Target band gap for SrSnO3 (Imma): search over biaxial strain in the (001) plane

The biaxial strain in the (001) plane is sought at which SrSnO3 (Imma) has a band gap of 1.85 eV, to within 0.01 eV. The band gap is calculated with WC using FLEUR MaX-R8.1. Structural relaxation preceded these calculations and was carried out with PBEsol. Calculations are available only at the following settings: -4.5, -3, -1.5 and 0 %.

Run 1 is made at -1.5 % and gives 2.00 eV.

This is above the target, and a single run does not show which way to go, so a second run is made at 0 %. It gives 1.85 eV.

The result agrees with the target of 1.85 eV within the tolerance, so no further runs were made.